This search asks which pressure gives MgCdSeS (P3m1) a volume per atom of 24.4 Å³, within 0.1 Å³. The calculations are done with PBEsol in VASP 6.6.1. Runs can be done at 0, 1.5, 3 and 6 GPa, but not at any setting in between or beyond.

Our starting point is 0 GPa, which gives 25.4 Å³.

Physics helps here: pressure lowers the volume per atom. As the current value is too high, we move to 3 GPa. The result is 24.2 Å³.

Since the results at 0 GPa and 3 GPa bracket the target, we try 1.5 GPa, which lies between them, and get 24.7 Å³.

The target of 24.4 Å³ sits between the results of two neighbouring settings, 1.5 GPa and 3 GPa, but neither result is close enough. 3 GPa is the nearer of the two, with 24.2 Å³. Joining the two results with a straight line gives an estimate of about 2.4 GPa.